A target band gap among films with (100) faces

Which of 10 films with (100) faces has a band gap of 2.9 eV, within 0.1 eV? We calculate band gap for one candidate at a time, at the r2SCAN level with the unnamed plane-wave code. The table below lists the mean nearest-neighbour distance of each candidate, known from earlier calculations.

| candidate | crystal structure | film | mean nearest-neighbour distance (Å) |
|---|---|---|---|
| Al2InPd6Sb3(100) | – | 8 Å, Al at the surface | 2.6361 |
| In(100) | I4/mmm | 16.8 Å | 3.2492 |
| Ag2HgGeSe4(100) | I-42m | 5.9 Å | 2.4147 |
| HfO2(100) | P2_1/c | 5.0 Å | 1.9891 |
| Ru2SiGe(100) | P2_1 | 14.4 Å | 2.4206 |
| LaCoSi(100) | P4/nmm | 4.0 Å | 2.2562 |
| InSnBi(100) | I4mm | 9.0 Å | 3.1842 |
| TiO2(100) | Pbcn | 11.3 Å | 1.8460 |
| Ga6Sb2AsP3(100) | C2 | 18.4 Å | 2.4183 |
| TiSiGe(100) | C2/c | 6.4 Å | 2.5586 |

For films with (100) faces, earlier results show that a larger mean nearest-neighbour distance mostly goes with a smaller band gap. This trend guides the choice of the next candidate.

1. The first candidate, Ga6Sb2AsP3(100), gives a band gap of 1.0 eV.
2. A smaller mean nearest-neighbour distance is needed, and TiO2(100) (1.8460 Å) is calculated next, returning 2.9 eV.

This crystal is the one sought, and the search ends after two runs.